# Memo: share of Si replaced by Ge needed to reach a target volume per atom for Si5SnN8 (Pm)

The task is to locate the share of Si replaced by Ge at which Si5SnN8 (Pm) reaches a volume per atom of 12.24 Å³, with a tolerance of 0.09 Å³. Calculations were done with HSE06 in the unnamed code. Runs are available only at 0, 40, 60, 80 and 100 %.

Run 1 was made at 0 % and gave 11.27 Å³.
Too low at the extreme setting means every candidate left lies on one side of it. The next run uses 40 % and returns 11.94 Å³.
From the last two points, a linear estimate places the target at about 58 %. The run at 60 %, the closest setting, returns 12.27 Å³.
The result meets the target (12.24 Å³) within tolerance. Search complete.

The table below gives every run from this memo, in order of execution.

| share replaced (%) | volume per atom (Å³) |
|---|---|
| 0 | 11.27 |
| 40 | 11.94 |
| 60 | 12.27 |